## Tuning the thickness of a film with (100) faces to reach a chosen mean nearest-neighbour distance in Cs2IF (P4/mbm)

Here is the question. At which thickness of a film with (100) faces does the mean nearest-neighbour distance of Cs2IF (P4/mbm) reach 3.0266 Å, within 0.0030 Å? We answer it with PBEsol calculations in Quantum ESPRESSO. The catch is that runs exist for 4.4, 8.7, 13.1 and 17.4 Å and for nothing in between.

The search begins at 13.1 Å, which gives 3.0448 Å. Too high. With only one point, the direction is unclear. A second run at 8.7 Å gives 3.0252 Å. This meets the target 3.0266 Å within the tolerance. No more runs are needed.